# Finding the share of Ga replaced by Al that gives GaSb (zinc blende) a chosen Poisson's ratio

This search uses PBE+D3(BJ) in VASP to find the share of Ga replaced by Al at which GaSb (zinc blende) reaches a Poisson's ratio of 0.2721 within 0.0008. Keep in mind that the search is limited to the settings 25, 50, 75 and 100 %, because runs can only be carried out at these.

Our first calculation is at 25 %. The result is 0.2569. We started at the edge of the range of settings. That result was too low, which left only the settings on one side as candidates. Of these, 75 % came next, with a result of 0.2671. From a linear estimate based on the last two runs, about 100 % should reach the target. The closest setting available is 100 %, giving 0.2724. The value is within the tolerance, which completes the search after three runs.

Here are the same runs again as a table, in the order in which they were made.

```
share replaced (%),Poisson's ratio
25,0.2569
75,0.2671
100,0.2724
```